Among 11 crystals of space group R3, we looked for a maximum zone-centre phonon frequency without LO shift of 895.84 cm⁻¹, within 30.00 cm⁻¹. The maximum zone-centre phonon frequency without LO shift was computed with PET-MAD-S 1.6+D3(BJ) in UPET for one candidate at a time.

Earlier calculations give the volume per atom of every candidate. These values are listed below.

| candidate | volume per atom (Å³) |
|---|---|
| Hg3SeS2 | 26.857 |
| Si3Ge3N8 | 10.275 |
| NaLiZrMoO6 | 11.521 |
| BiSbI6 | 41.550 |
| SbAsI6 | 38.784 |
| NaLiHfMoO6 | 11.390 |
| Ru4Ge3Pb | 15.319 |
| ScSbI6 | 39.443 |
| Sn3Se4S2 | 24.979 |
| Ru4SiGe3 | 13.845 |
| Li2VBiO6 | 10.144 |

Earlier results for crystals of space group R3 show that those with a larger volume per atom mostly have a lower maximum zone-centre phonon frequency without LO shift. We used this to guide the choice.

1. The first calculation, for ScSbI6, gives 208.89 cm⁻¹.
2. To raise the result, we chose NaLiZrMoO6, whose volume per atom is smaller (11.521 Å³). This gives 884.46 cm⁻¹.

This is the crystal that was sought.